The runs below search 9 tin-doped crystals that contain platinum for one whose substitution energy is 0.729 eV, allowing 0.060 eV either way. Each run covers one candidate and uses PBEsol in VASP 6.6.1.

Earlier calculations give the change in volume per atom for every candidate, as shown in the following table.

| candidate | crystal structure | defect | change in volume (%) |
|---|---|---|---|
| In2Pt8As | P4/mmm | Sn-doped, cell of 44 atoms | 0.1 |
| Al3Pt2 | P-3m1 | Sn-doped, −0.8% biaxial strain in the (0001) plane, cell of 45 atoms | 0.6 |
| Al4CuPt | R-3m | Sn-doped, cell of 24 atoms | 1.8 |
| PtBi2 | P31m | Sn-doped, cell of 27 atoms | −0.4 |
| GdPtBi | half-Heusler | Sn-doped, cell of 24 atoms | −0.4 |
| Al2Pt | antifluorite | Sn-doped, cell of 24 atoms | 1.8 |
| ZrTiPt2Si2 | Pmn2_1 | Sn-doped, cell of 24 atoms | 2.8 |
| In2Pt | antifluorite | Sn-doped, cell of 24 atoms | 0.1 |
| LaPtSb | half-Heusler | Sn-doped, cell of 24 atoms | 0.3 |

Earlier results for tin-doped crystals that contain platinum show that those with a larger change in volume per atom mostly have a higher substitution energy. This guides the choice of candidates.

1. Sn-doped In2Pt8As is calculated first, with a result of −0.128 eV.
2. The last result is too low, so a crystal with a larger change in volume per atom is next: Sn-doped Al2Pt, whose change in volume per atom is 1.8 %. It gives 0.712 eV.

This crystal fits the search, and no further candidates are needed.